Finding the biaxial strain in the (001) plane that gives GeO2 (rutile) a chosen elastic constant C12

For GeO2 (rutile), the elastic constant C12 depends on the biaxial strain in the (001) plane. The search seeks an elastic constant C12 of 214 GPa, within 6 GPa. The calculations use Quantum ESPRESSO with PBEsol. The possible settings are -1.5, 0, +1.5 and +3 %. Values between them were not calculated.

The search starts at 0 %. This gives 172 GPa. This is too low. One run does not show which way to go. A second run is made at +3 %. It gives 92 GPa.

The last two runs define a straight line. It meets the target at about -1.6 %. The next run is at -1.5 %, the nearest setting. The result is 216 GPa. With 216 GPa at -1.5 %, the target is met. The search used three runs.

A full list of the runs follows. The table keeps the order in which they were made.

```
strain (%)  C12 (GPa)
0                 172
3                  92
-1.5              216
```